The effective hole mass of MgZnSi2N4 (P2_1) depends on the biaxial strain in the (001) plane. We seek the setting that gives 1.352 mₑ, within 0.005 mₑ, using calculations with PBEsol in VASP 6.6.1. The search is restricted to the settings at which runs can be performed, namely -0.75, 0, +0.75 and +1.5 %.

The first run, at +0.75 %, gives 1.314 mₑ.
This value is too low. One run alone cannot show which way to go, so we next calculate at 0 %, with the result 1.290 mₑ.
A linear estimate from the last two results places the target near +1.94 %. We therefore run at +1.5 %, the nearest setting available, and obtain 1.354 mₑ.
This value is close enough to 1.352 mₑ, and the search is complete after three runs.